This report follows a search among 17 crystals of space group Imm2. The target is an effective electron mass of 0.42 mₑ within 0.01 mₑ, and we calculate each candidate with r2SCAN in VASP 6.6.1. For each candidate, the minimum direct gap is already known from earlier calculations:

| candidate | minimum direct gap (eV) |
|---|---|
| AlGaInAs3 | 0.96 |
| Mg4Cd3O7 | 1.70 |
| SrSi6N8 | 4.11 |
| GaB2P3 | 1.06 |
| Ga5P4N | 0.67 |
| BeCd2SeS2 | 2.06 |
| AlGa4As5 | 1.23 |
| Al3SbAs2 | 1.37 |
| Zn4Cd3O7 | 0.44 |
| Zn2SiH2O5 | 4.01 |
| Ga3SbAsP | 0.66 |
| AlB2Sb3 | 0.75 |
| Zn4CdSe4S | 1.75 |
| Si7Ge3 | 1.05 |
| Zn3Te2Se | 1.59 |
| ZnSiO3 | 3.25 |
| GaIn4P5 | 1.15 |

Earlier results for crystals of space group Imm2 show that those with a larger minimum direct gap mostly have a larger effective electron mass, and this guides the choice.

For Ga5P4N, the first candidate, we get 0.13 mₑ.

The last value lies below the target, so the next candidate needs a larger minimum direct gap. We choose Zn3Te2Se (1.59 eV), which gives 0.12 mₑ.

Zn3Te2Se does not follow the rule of thumb: its result moves away from the target. Other factors besides minimum direct gap play a part, and we keep searching. To bring the value up, we take BeCd2SeS2, a crystal with a larger minimum direct gap of 2.06 eV. The result is 0.19 mₑ.

By linear estimate from the last two results, the target lies near a minimum direct gap of 3.60 eV. The closest remaining candidate, ZnSiO3 at 3.25 eV, gives 0.36 mₑ.

The linear estimate through the last two points is a minimum direct gap of 3.67 eV. The nearest candidate still open is Zn2SiH2O5, with 4.01 eV. The result is 0.42 mₑ.

This crystal meets the criterion, and the search closes.